## Identification of a crystal with the required band gap among crystals of space group P-1

Which of 11 crystals of space group P-1 has a band gap of 1.0 eV, within 0.2 eV? Candidates are calculated one after another with PBE in ABINIT.

The following table gives the mean atomic mass of each candidate, known in advance.

| candidate | mean atomic mass (u) |
|---|---|
| TiAl12WMo2 | 46.7 |
| Mg2Al2O5 | 20.3 |
| Li2NiW2O8 | 43.7 |
| K4SnO4 | 37.7 |
| Rb4SnO4 | 58.3 |
| Mg2B2O5 | 16.7 |
| Cs2Na2SiO4 | 44.9 |
| Na4SnO4 | 30.5 |
| AlPbH2O2F3 | 36.1 |
| ZrHfTi2O8 | 41.1 |
| ZrHfCoP | 89.9 |

In choosing among the candidates, use is made of the observation that, for crystals of space group P-1, a higher mean atomic mass mostly goes with a smaller band gap.

For AlPbH2O2F3, the first candidate, the band gap comes out as 4.5 eV. Too high. A higher mean atomic mass is chosen next, that of ZrHfCoP (89.9 u), which yields 0.0 eV. This is too low, so a crystal with a lower mean atomic mass is taken next: TiAl12WMo2, with 46.7 u. It gives 0.0 eV. Since the value is too low, K4SnO4 is calculated next for its lower mean atomic mass of 37.7 u. The result is 2.4 eV. A straight line through the last two results puts the target at a mean atomic mass of about 43.0 u. Li2NiW2O8 comes nearest among those left (43.7 u) and gives 1.1 eV. This crystal is therefore the one that was sought, and the search ends.